### Selecting among crystals of space group Pmmm by volume per atom

Among 12 crystals of space group Pmmm, the one with a volume per atom of 13.08 Å³, within 0.10 Å³, was sought by calculating one candidate after another with SevenNet-l3i5 in SevenNet 0.13.0. Each candidate's mean atomic mass, available before the search, appears in the table below.

| candidate | mean atomic mass (u) |
|---|---|
| GaCuAgPt | 109 |
| AlCuAgPt | 98 |
| TiAl4CoNi2 | 42 |
| NiPtS2 | 79 |
| HfRu2W | 141 |
| Cd3Ni3Au2 | 113 |
| CoNiMo2 | 77 |
| GeSn3O8 | 46 |
| FeNiPdPt | 104 |
| Al8CuPtRu6 | 68 |
| InCuAgPt | 120 |
| CoCuPt2 | 128 |

Since earlier results for crystals of space group Pmmm mostly pair a higher mean atomic mass with a larger volume per atom, candidates were chosen with this in mind.

The search begins with GaCuAgPt, which gives a volume per atom of 14.96 Å³. Since the result lies above the target, the next candidate has a lower mean atomic mass. It is CoNiMo2, at 77 u, and it gives 13.09 Å³. The value is close enough to 13.08 Å³ to identify this crystal as the one sought, after two runs.